**Finding the right biaxial strain in the (001) plane for a chosen density in GaAl3N4 (Cm)**

At which biaxial strain in the (001) plane does the density of GaAl3N4 (Cm) reach 4.029 g/cm³, within 0.005 g/cm³? Calculations with PBEsol in VASP 6.6.1 can answer this. Runs were possible at a fixed set of settings only. These were -1.5, -1, -0.5 and 0 %.

The first run is at 0 %. It gives 4.013 g/cm³. The current value is too low. Here the physics helps, since stretching a crystal usually lowers its density. The next setting is therefore -1 %. It gives 4.066 g/cm³. A straight line through the last two runs hits the target at about -0.30 %. The nearest available setting is -0.5 %. It gives 4.040 g/cm³. The search ends without a match. The target of 4.029 g/cm³ lies between the results for -0.5 % and 0 %, two neighbouring settings. Neither result is within the tolerance. The closest is -0.5 %, with 4.040 g/cm³. A straight line between the two results reaches the target at about -0.30 %.